The aim is to identify which of 11 films that contain nitrogen has a surface energy of 0.770 J/m², to within 0.090 J/m². The surface energy is calculated with PBE in SIESTA 5.4.2, one candidate at a time. The mean nearest-neighbour distance of each candidate is known from earlier calculations and is listed in the following table.

```
candidate      crystal structure    film  mean nearest-neighbour distance (Å)
BN(110)              zinc blende   9.0 Å                                 1.53
AlN(110)               rock salt   4.3 Å                                 2.00
ScInN2(010)                 Pmmn   4.6 Å                                 2.23
Zr2TiN3(001)              I4/mmm  13.5 Å                                 2.18
ZrN(10-10)             NiAs type   5.5 Å                                 2.21
Sr2N(11-20)                 R-3m   9.6 Å                                 2.44
ScN(001)               rock salt   4.5 Å                                 2.14
TaVN2(100)                  Imm2   5.7 Å                                 2.04
TiN(110)               rock salt   4.5 Å                                 2.07
MoN(11-20)               WC type   7.2 Å                                 2.13
ZnSnN2(11-20)              P-6m2   3.7 Å                                 2.07
```

Among films that contain nitrogen, a larger mean nearest-neighbour distance has generally been found to accompany a lower surface energy in earlier results. The selection of candidates is guided accordingly.

As the first candidate, TiN(110) is calculated, yielding a surface energy of 2.925 J/m². This value is too high, so a crystal with a larger mean nearest-neighbour distance is considered next: Sr2N(11-20), whose mean nearest-neighbour distance is 2.44 Å. It gives 0.804 J/m². The deviation from the target lies within the tolerance. This crystal is accordingly the one sought, found after two runs.